## Finding a crystal with a given band gap among crystals that contain gallium

Goal: one of 12 crystals that contain gallium with a band gap of 1.1 eV, within 0.1 eV. Candidates are calculated singly with revPBE in VASP 6.6.1. The geometries come from a prior relaxation carried out with PBEsol.

The table below lists the mean atomic mass of each candidate, which is already known.

| candidate | structure | mean atomic mass (u) |
|---|---|---|
| LiGaS2 | Pmn2_1 | 35.20 |
| GaAs | zinc blende | 72.32 |
| Al2GaN3 | P3m1 | 27.62 |
| Sc2GaIn2N5 | R3m | 45.93 |
| GaInO3 | Cm | 46.51 |
| AlGa2InO6 | R3 | 37.72 |
| AlGaInAs3 | Pc | 72.72 |
| GaRu6Sn | P-6m2 | 99.36 |
| VGaGeC | P3m1 | 51.33 |
| Ga2O3 | R-3c | 37.49 |
| LiGaS2 | P-4m2 | 35.20 |
| Mn6GaSn | P-6m2 | 64.76 |

In earlier results for crystals that contain gallium, the band gap mostly went down when the mean atomic mass went up. This guides the search. My first run is for GaRu6Sn, and the result is 0.0 eV. Too low, so I move to a lower mean atomic mass and pick AlGaInAs3 (72.72 u). The result is 0.6 eV. Drawing a straight line through the last two points, I expect the target near a mean atomic mass of 50.52 u. I take VGaGeC, at 51.33 u the nearest one left, and get 0.0 eV. The result for VGaGeC moved away from the target, against the rule of thumb, so the mean atomic mass is not all that counts. I continue the search. As the result is too low, we proceed to LiGaS2 (P-4m2), whose mean atomic mass of 35.20 u is lower. The calculation gives 2.3 eV. The straight line through the last two results crosses the target at a mean atomic mass near 43.62 u. The nearest candidate still open is Sc2GaIn2N5, with 45.93 u, and its result is 1.1 eV. With this crystal the search is complete after five runs.